For CaZr2PbO6 (Amm2), the lattice parameter a is to be brought to 4.081 Å within 0.002 Å by choosing the pressure. Runs use PBEsol in VASP. Calculations are limited to 0, 4, 8 and 16 GPa.

The first run, at 0 GPa, gives 4.088 Å.

So far the result is too high. It is known that pressure usually shortens the lattice parameters. The search therefore moves to 4 GPa, which gives 4.081 Å.

The result is within the tolerance. The search is complete after two runs.